## Which of the crystals of space group I-4m2 has the wanted longitudinal speed of sound

Target: a longitudinal speed of sound of 5.6 km/s, within 0.2 km/s. Candidates: 8 crystals of space group I-4m2. Each is calculated in turn with SevenNet-l3i5 in SevenNet.

Below is the mean nearest-neighbour distance for each candidate, as found in earlier calculations.

| candidate | mean nearest-neighbour distance (Å) |
|---|---|
| ZnCd2Se3 | 2.596 |
| YTaSi2O8 | 1.732 |
| Hg5Te4Se | 2.840 |
| ScTaSi2O8 | 1.713 |
| LaTaSi2O8 | 1.752 |
| Hf2NbAlN4 | 2.143 |
| Si2Sn3C | 2.440 |
| MgZn2Se3 | 2.510 |

Earlier results for crystals of space group I-4m2 suggest that a larger mean nearest-neighbour distance usually comes with a lower longitudinal speed of sound. The search uses this.

Starting with ScTaSi2O8 gives 8.3 km/s. That is too high, so the next candidate has a larger mean nearest-neighbour distance: Si2Sn3C, at 2.440 Å. It gives 4.4 km/s. A straight line through the last two results puts the target at a mean nearest-neighbour distance of about 2.216 Å. Hf2NbAlN4 comes nearest among those left, at 2.143 Å, and gives 6.2 km/s. The search for 5.6 km/s ends without a match. Results so far and the search rule point to a mean nearest-neighbour distance between 2.143 Å and 2.440 Å. None of the remaining candidates lies there. Of all three runs, the one for Hf2NbAlN4 came closest, at 6.2 km/s.